We're searching for the pressure that gives Zr3Hf2O10 (R-3m) a lattice parameter c of 43.5081 Å, plus or minus 0.0200 Å, by running PBEsol in VASP at several settings. The set of possible runs is limited to 0, 2, 4 and 6 GPa.

We start at 0 GPa and get 43.7209 Å.

The current value is too high. It is known that pressure usually shortens the lattice parameters. Following that, the next setting is 2 GPa, with a result of 43.6118 Å.

A linear estimate from the last two points puts the target near 3.9 GPa. So we go to 4 GPa, the closest available setting, and get 43.5054 Å.

This result is within the tolerance, which ends the search.